We searched 10 crystals of space group P-3m1 that contain tin for an elastic constant C44 of 63.1 GPa within 3.0 GPa, running PBEsol in VASP 6.6.1 on one candidate at a time.

From earlier calculations, the candidates had the following values of formation energy:

```
candidate   formation energy (eV/atom)
PdPtSn2                        -0.5829
SnPb2SeS2                      -0.5094
Sn3Te2Se                       -0.3392
AuRhSn2                        -0.3699
Ba3ZrSn2O9                     -2.6942
CaSn2Sb2                       -0.2592
AgPdSn2                        -0.2871
Cd2SnS3                        -0.5114
Ce2SnO6                        -2.8384
Mg2SnS3                        -1.0921
```

In earlier results for crystals of space group P-3m1 that contain tin, the elastic constant C44 was mostly lower when the formation energy was higher. The candidates were chosen with this in mind.

The elastic constant C44 of Sn3Te2Se, the first candidate, was 50.7 GPa.

This was too low, so the next candidate had a lower formation energy: PdPtSn2, at -0.5829 eV/atom. It gave 64.3 GPa.

With this result the crystal was identified, and the search was complete.